## Tuning the density of states near the Fermi level of Fe (I4/mmm) through the biaxial strain in the (001) plane

Using PBE in Quantum ESPRESSO 7.5, we search for the biaxial strain in the (001) plane that gives Fe (I4/mmm) a density of states near the Fermi level of 1.236 states/eV per atom, within 0.008 states/eV per atom. The choice is limited to -3, -2, -1 and 0 %, because runs were possible only at these settings.

At -3 %, the first calculation gives 1.082 states/eV per atom. With the first run at the limit of the range and its value too low, only the settings on the far side were left to try. -2 % came next and gave 1.126 states/eV per atom. The last two runs give a linear estimate of about +0.5 %. The nearest setting to this is 0 %, where the result is 1.237 states/eV per atom. The difference from the target is within the tolerance, and the search was complete after three runs.

The complete set of runs, in the order in which they were made, is shown in the table below.

```
strain (%),DOS within 0.4 eV of the Fermi level (states/eV per atom)
-3,1.082
-2,1.126
0,1.237
```